At which biaxial strain in the (0001) plane does Lu2Ni12P7 (P-6) have a mean nearest-neighbour distance of 2.32 Å? Tolerance 0.01 Å. Runs use PBEsol in VASP 6.6.1. The available settings are 0, +1.5, +3 and +4.5 %. Nothing in between can be run.

At 0 % the value is 2.26 Å. So far the value is too low. We know that stretching a crystal usually moves its atoms apart. That points to +1.5 %, which gives 2.28 Å.

From a straight line through the last two results: about +4.5 %. Nearest setting, +4.5 %, gives 2.32 Å. The result is within the tolerance. The search is finished after three runs.

Table of runs, in order:

| strain (%) | mean nearest-neighbour distance (Å) |
|---|---|
| 0 | 2.26 |
| 1.5 | 2.28 |
| 4.5 | 2.32 |